Calculations with LDA in FLEUR MaX-R8.1 were used to establish the biaxial strain in the (001) plane at which AlFe2Mo (I4/mmm) attained a maximum atomic spin moment of 0.726 μB, with a tolerance of 0.010 μB. All crystal structures had been relaxed with PBEsol before these calculations. The grid of settings comprised 0, +0.75, +1.5 and +2.25 % only.

Starting at 0 %, we obtained 0.706 μB.
The starting run was made at the end of the available range, and its value was too low. Only settings on one side were left, and +0.75 % was tried next. It gave 0.759 μB.
Between 0 % and +0.75 %, two adjacent settings, the results enclosed the target of 0.726 μB, but neither came within the tolerance. The closer of the two was 0 %, which gave 0.706 μB. By linear interpolation, the target would be reached at about +0.28 %.